This search looks for the pressure giving W2SeS3 (P3m1) a band gap of 0.78 eV, with a tolerance of 0.01 eV. Each run is a PBEsol calculation in GPAW 26.7.0. These runs used structures relaxed previously with PBE+D3(BJ). For reference, the available settings are 0, 1.5, 3 and 4.5 GPa, and no others.

We begin at 3 GPa, which gives 0.61 eV. The result falls short of the target, but one run alone says nothing about the direction, so 1.5 GPa is tried next and gives 0.68 eV. The last two runs, joined by a straight line, point to roughly -0.6 GPa. Running at 0 GPa, the nearest available, gives 0.78 eV. 0 GPa gives 0.78 eV, close enough to 0.78 eV. Search closed after three runs.